# Finding the biaxial strain in the (001) plane at which LaAlO3 (Imma) attains a chosen band gap

Using PBEsol in VASP, I searched for the biaxial strain in the (001) plane at which the calculated band gap of LaAlO3 (Imma) equals 3.44 eV to within 0.01 eV. Calculations can be carried out only at the following settings: -3, -2, -1 and 0 %.

I began at -2 % and obtained 3.55 eV.

The result is too high, but one point cannot show the direction of change, so I added a run at -3 %. This gave 3.43 eV.

This meets the target: at -3 % the value is 3.43 eV, reached after two runs.